This search varies the biaxial strain in the (001) plane for Ni4Si3Ge (Amm2) until its density comes within 0.01 g/cm³ of 7.01 g/cm³. Each run uses PBEsol in VASP 6.6.1. Runs are possible only at -0.75, 0, +0.75 and +1.5 %.

A run at 0 % opens the search with 6.94 g/cm³.

The current result is too low. It is known that stretching a crystal usually lowers its density. This points to -0.75 %, which gives 7.01 g/cm³.

This lies within the tolerance, so the search ends after two runs.